This memo sets out a search for the strain along [1-100] under uniaxial stress giving Ta3Al3C5 (P6_3/mmc) a transverse strain of 0.297 % within 0.030 %, using PBEsol calculations in GPAW 26.7.0. Runs are limited to -1, -0.5, +0.5 and +1 %, and no intermediate settings are available.

At +0.5 % the result is -0.138 %.
It is known that a crystal that is stretched in one direction usually shrinks across it. As the present value is too low, the next run uses -0.5 %, which returns 0.149 %.
A straight line through the last two runs suggests -1.02 %. The nearest setting that can be used is -1 %, giving 0.295 %.
That is close enough to the target, and the search stops at this point.

For reference, all runs are tabulated below in chronological order.

| strain (%) | transverse strain (%) |
|---|---|
| 0.5 | -0.138 |
| -0.5 | 0.149 |
| -1 | 0.295 |